The target was a mean nearest-neighbour distance of 2.5375 Å, with a tolerance of 0.0200 Å, and the candidates were 10 crystals of space group P6_3/mmc that contain silicon. Each run used PBE in CP2K and covered a single candidate. The table below listed the candidates with their mean atomic mass, which was known before the search began.

```
candidate  mean atomic mass (u)
Ni2Si                        48
Pt2Si3                       95
Ir2Si                       138
LaSiGe                       80
Co2Si                        49
InSi2N                       46
NiPtSi                       94
LaCuSi                       77
AgSiB                        49
InSiB                        51
```

For crystals of space group P6_3/mmc that contain silicon, earlier results indicated that a higher mean atomic mass mostly went with a larger mean nearest-neighbour distance. We used this to choose among the candidates.

A first run was made for NiPtSi, giving 2.4410 Å. Since the value was below the target, the search moved to a higher mean atomic mass with Pt2Si3, at 95 u, which gave 2.4773 Å. The last value fell short of the target, so Ir2Si, with its higher mean atomic mass of 138 u, was calculated next, giving 2.5254 Å. This crystal met the target within the tolerance, and the search ended after three runs.